The task is to find the biaxial strain in the (0001) plane at which MgZnCdTe3 (P3m1) has a volume per atom of 33.718 Å³, to within 0.040 Å³. The volume per atom is calculated with PBE in the unnamed plane-wave code. Keep in mind that the crystal can be computed at -0.5, 0, +0.5 and +1 % only.

The search begins with a run at 0 %, which gives 33.368 Å³. It is known that stretching a crystal usually gives it more volume. Since the value so far is too low, this points the search toward +1 %, and that setting gives 33.803 Å³. Between 0 % and +1 % the value passes the target, so +0.5 % is chosen next. The result is 33.585 Å³. No setting meets the target. The target of 33.718 Å³ falls between the results for +0.5 % and +1 %, two neighbouring settings, yet both miss it by more than the tolerance. The nearest result comes from +1 %, at 33.803 Å³, and a straight line between the two gives roughly +0.81 %.